Here is how I searched the 13 sheets that contain arsenic for one with an ionisation energy of 5.09 eV, to within 0.09 eV. Each ionisation energy was calculated separately with r2SCAN+D3(BJ) in GPAW.

The following table gives the band gap of all the candidates, as found in earlier calculations.

| candidate | form | band gap (eV) |
|---|---|---|
| As2Te3 | 2 layers | 0.624 |
| AsPO4 | 2 layers | 4.756 |
| SbAsI6 | single layer | 2.291 |
| B2AsN | single layer | 1.534 |
| AsPTe3 | 2 layers | 0.468 |
| SbAsO4 | single layer | 4.315 |
| GeAsSe | 2 layers | 2.101 |
| As2S3 | 2 layers | 2.326 |
| Ge3As2P | single layer | 1.895 |
| GeAs | 2 layers | 1.246 |
| As2O3 | 3 layers | 4.029 |
| As2Se3 | 3 layers | 1.754 |
| TiZnAs2S8 | 2 layers | 0.615 |

Among sheets that contain arsenic, a larger band gap has mostly gone with a higher ionisation energy in earlier results, which helped decide which candidate to try.

For As2Se3, the first one I calculated, the result was 5.56 eV. To bring the value down, the next candidate needed a smaller band gap, so I took GeAs (1.246 eV), which gave 5.09 eV. That makes this crystal the one being looked for, and the search stops here.